Calculations with HSE06@PBE in GPAW were used to determine the biaxial strain in its plane at which the band gap of MoO3 (single layer) reaches 3.49 eV, within 0.03 eV. Prior to these calculations, all structures were relaxed with r2SCAN. No settings other than -2, -1, 0, +1 and +2 % were considered in the calculations.

The search is started at +2 %, where 3.79 eV is obtained. A value that was too high was obtained in the first run, which used one of the two extreme settings. The remaining candidates all lay on one side, and +1 % was taken next. The result was 3.64 eV.

The target is estimated at about 0.0 % by a straight line through the two latest runs. The nearest setting that can be used is 0 %, and it gives 3.49 eV. The deviation from the target is within the tolerance. The search was therefore closed.